### Screening crystals that contain tungsten for a target formation energy

The question is which of 11 crystals that contain tungsten has a formation energy of −0.82 eV/atom, to within 0.03 eV/atom. Candidates are calculated one after the other with PBE+D3(BJ) in GPAW. Previous calculations have determined the volume per atom of all candidates. The table gives these results.

| candidate | structure | volume per atom (Å³) |
|---|---|---|
| WMoS4 | P2/m | 17.0 |
| TaW3Se6S2 | Pm | 19.5 |
| Nb2W2Se7S | P3m1 | 20.1 |
| VWMo2Te8 | Pm | 23.7 |
| WMo3S8 | Imm2 | 17.3 |
| NbWMo2Se8 | P-6m2 | 20.1 |
| WSe3 | P4/ncc | 27.8 |
| NbW3Se6S2 | Pm | 19.4 |
| NbVW2SeS7 | Pm | 17.7 |
| WMo3TeSe7 | P3m1 | 20.2 |
| W2TeSe3 | P2_1/m | 21.0 |

In crystals that contain tungsten, the formation energy has mostly increased with the volume per atom in earlier results. The search relies on this tendency when choosing candidates.

1. The search starts with WMo3TeSe7, which gives −0.59 eV/atom.
2. Since the result is too high, a candidate with a smaller volume per atom is chosen. NbVW2SeS7 has a volume per atom of 17.7 Å³ and gives −0.96 eV/atom.
3. Drawing a straight line through the two latest results gives a volume per atom of roughly 18.6 Å³. Among those left, NbW3Se6S2 lies nearest, at 19.4 Å³. It yields −0.72 eV/atom.

The search ends without a match. The results so far and the rule that guided the search put the volume per atom of the wanted crystal between 17.7 Å³ and 19.4 Å³. None of the untried candidates falls in that range. The closest result was that of NbW3Se6S2, at −0.72 eV/atom.